For ScN (rock salt), the strain along [111] under uniaxial stress is varied until the uniaxial stress is 7.73 GPa within 0.80 GPa. All runs use PBEsol in VASP. Runs are possible only at the following settings: -2, -1, +1 and +2 %.

The first run, at −1 %, gives −4.02 GPa. The value so far is too low. Since more stretching needs more tensile stress, the next run uses +1 %, which gives 4.02 GPa. A linear estimate through the last two results gives about +1.9 %. Nearest available is +2 %: 8.06 GPa. This is within the tolerance. The search is complete after three runs.